# The bulk modulus across crystals of space group R-3m: a search for one value

Our goal is a bulk modulus of 250.35 GPa, within 8.00 GPa, among 12 crystals of space group R-3m. We compute the bulk modulus of one candidate after another with PET-OMAD-S in UPET.

The next table collects the volume per atom for each candidate, as found in earlier calculations.

| candidate | volume per atom (Å³) |
|---|---|
| GaB12C2 | 7.8 |
| ZrSn3Se8 | 26.0 |
| Ta3Al3N8 | 10.8 |
| MgHfAs2 | 20.1 |
| RbLuTe2 | 35.2 |
| ZrNb2B6 | 9.4 |
| CuAg | 14.2 |
| LuTlS2 | 23.8 |
| Sc2GaIn2N5 | 11.4 |
| YTaC2 | 12.8 |
| K3Cu3As2 | 23.7 |
| GeBiTe2 | 28.7 |

Earlier results on crystals of space group R-3m point to a trend: where the volume per atom is larger, the bulk modulus is mostly lower. This trend guides the choice.

1. We begin the search with RbLuTe2 and obtain 28.45 GPa.
2. The value is too low. Next comes YTaC2, whose volume per atom of 12.8 Å³ is smaller, and it gives 219.65 GPa.
3. A straight line through the last two results puts the target at a volume per atom of about 9.2 Å³. Of the candidates left, ZrNb2B6 comes nearest (9.4 Å³), and it gives 252.41 GPa.

This crystal meets the requirement, and we end the search.